Finding the thickness of a film with (0001) faces at which Ti (hcp) has a desired surface energy

The aim was to find the thickness of a film with (0001) faces at which Ti (hcp) attained a surface energy of 2.042 J/m² within 0.006 J/m². Calculations were performed with PBEsol in VASP. Only the settings 4.6, 9.2, 13.7 and 18.3 Å were available for the calculations.

We started at 18.3 Å and obtained 2.158 J/m². With the first result too high at an end of the available range, all remaining candidates lay on a single side. 13.7 Å was tried next and gave 2.157 J/m².

The last step went in the right direction but not far enough, so the next run was made further on, at 9.2 Å. It gave 2.155 J/m². Continuing in the same direction beyond the last setting, a run at 4.6 Å gave 2.045 J/m². This met the target of 2.042 J/m² within the tolerance, completing the search after four runs.